# Which of the crystals of three elements has the desired minimum direct gap?

To find a minimum direct gap of 3.7 eV, within 0.1 eV, among 9 crystals of three elements, I ran r2SCAN calculations in GPAW for one candidate after another. For each candidate, the mean nearest-neighbour distance from earlier calculations is as follows.

| candidate | mean nearest-neighbour distance (Å) |
|---|---|
| MgZnS2 (P4/mmm) | 2.567 |
| SiGe3O8 (R-3) | 1.847 |
| BePbS2 (P3m1) | 2.318 |
| YAlO3 (P3m1) | 1.951 |
| Mg3ZnTe4 (Cmmm) | 2.821 |
| AlIn2As3 (P3m1) | 2.544 |
| CuAgS (Cmcm) | 2.325 |
| NaPF6 (Fm-3m) | 1.704 |
| YNiBi (half-Heusler) | 2.792 |

For crystals of three elements, previous results indicate that the mean nearest-neighbour distance and the minimum direct gap tend to move in opposite directions: where the mean nearest-neighbour distance is larger, the minimum direct gap is mostly smaller. This informs the order of candidates.

The calculation for AlIn2As3, the first candidate, gives 0.7 eV.

Since the result is below the target, I chose a crystal with a smaller mean nearest-neighbour distance, namely YAlO3 (1.951 Å), which gave 3.8 eV.

This is the crystal in question, and the search ends after two runs.